# Finding the biaxial strain in the (111) plane that gives CaO (rock salt) a chosen density

The aim here is to find the biaxial strain in the (111) plane that gives CaO (rock salt) a density of 3.48 g/cm³, within 0.01 g/cm³. All runs use rigid-ion Morse, in LAMMPS. Values can be obtained at -1.6, -0.8, 0, +0.8 and +1.6 %, but not in between.

At 0 %, the first run gives 3.42 g/cm³. So far the value is too low. It is known that stretching a crystal usually lowers its density. The search therefore moves to −0.8 %, which gives 3.45 g/cm³.

A linear estimate from the last two runs puts the target near −1.60 %. The closest available setting is −1.6 %, which gives 3.48 g/cm³. The result is close enough to the target. The search took three runs.